For Ga3CuAs2Te2 (P-4m2), the task is to locate the share of As replaced by P that gives a lattice parameter c of 11.768 Å, with a tolerance of 0.010 Å. The runs are done with r2SCAN in VASP. The calculations can only be run at the following settings: 0, 25, 50, 75 and 100 %.

We start at 25 % and obtain 11.743 Å. We are below the target, and with only one run the way forward is not clear. At 75 % the value is 11.659 Å.

The linear estimate from the last two runs is about 10 %. The nearest available setting is 0 %, and there the value is 11.792 Å. The settings 0 % and 25 % are neighbours in the available range, and the target of 11.768 Å lies between their results, yet neither result falls within the tolerance. The closer of the two is 0 %, with 11.792 Å. A straight line between the two results reaches the target at about 12 %.

The following table summarises the runs made, keeping the order in which they were done.

| share replaced (%) | c (Å) |
|---|---|
| 25 | 11.743 |
| 75 | 11.659 |
| 0 | 11.792 |